Which of 12 films that contain selenium has an ionisation energy of 5.681 eV, within 0.060 eV? Candidates are calculated one after another with PBE in GPAW.

Each candidate's band gap, taken from earlier calculations, is shown in the following table.

| candidate | crystal structure | film | band gap (eV) |
|---|---|---|---|
| Li3PSe4(100) | I-42m | 14.9 Å | 1.34 |
| In2CdSe4(101) | I-42m | 10.6 Å | 1.02 |
| Ge2SnTe2Se(11-20) | P3m1 | 8.5 Å | 0.71 |
| SrAgSeF(100) | P4/nmm | 10.5 Å | 0.66 |
| CaSe(110) | rock salt | 10.5 Å | 1.72 |
| Zn3Se2S(10-10) | P6_3mc | 3.4 Å | 2.28 |
| Pb5Se2S3(010) | Immm | 6.1 Å | 1.42 |
| In2Se3(100) | Imm2 | 10.4 Å | 1.12 |
| Zn4SeS3(010) | Cm | 5.9 Å | 2.28 |
| SnPb4Te4Se(100) | Imm2 | 9.1 Å | 0.67 |
| CdHgTeSe(11-20) | R3m | 4.6 Å | 1.57 |
| Pb6SeS5(010) | C2/m | 19.2 Å | 0.24 |

In earlier results for films that contain selenium, crystals whose band gap is larger mostly had a higher ionisation energy. The search follows this rule within the family.

For Li3PSe4(100), the first candidate, the calculation gives 5.344 eV. With the result too low, CdHgTeSe(11-20) is chosen for its larger band gap of 1.57 eV. It returns 5.401 eV. Since the result falls short of the target, CaSe(110) follows, its band gap being larger at 1.72 eV. The result is 4.296 eV. With CaSe(110), the result moves the wrong way, which shows that band gap alone does not decide the outcome. With the result too low, Zn3Se2S(10-10) is chosen for its larger band gap of 2.28 eV. It returns 5.732 eV. With this result, the crystal sought has been found, and the search stops after four runs.